I wanted to know at which biaxial strain in the (10-10) plane the mean nearest-neighbour distance of AlCoNi (P3m1) reaches 2.451 Å, within 0.004 Å. I answered this with calculations using EAM in LAMMPS 22 Jul 2025. Only the settings -2.25, -1.5, -0.75 and 0 % are open to calculation here.

A first calculation at 0 % gives 2.480 Å. So far the value is too high. Since stretching a crystal usually moves its atoms apart, I moved to -1.5 %, which gives 2.439 Å. A straight line through the last two runs reaches the target at about -1.06 %. The nearest setting available is -0.75 %, which gives 2.458 Å. No available setting meets the target. The results for the neighbouring settings -1.5 % and -0.75 % enclose 2.451 Å, yet both fall outside the tolerance. I list -0.75 % as the closest, with 2.458 Å, and linear interpolation between the two gives about -1.03 %.